To find the biaxial strain in its plane that brings the minimum direct gap of BiSbTe3 (single layer) to 1.439 eV (tolerance 0.030 eV), we ran a series of GLLB-SC calculations in GPAW 26.7.0. All calculations were performed on structures relaxed beforehand with LDA. Within this study, runs can be made at 0, +1.5, +3 and +6 % and at no other setting.

We started at 0 %, which gives 1.676 eV. +3 % was tried next, because the first run, made at the end of the range of settings, gave a value that was too high and left candidates on one side only. It gave 1.503 eV. Moving further in the same direction, to +6 %, yields 1.362 eV. Linear interpolation between the results for the adjacent settings +3 % and +6 % reaches the target of 1.439 eV at about +4.4 %, but no available setting lies there. Both results fall outside the tolerance, and the closer one, 1.503 eV, belongs to +3 %.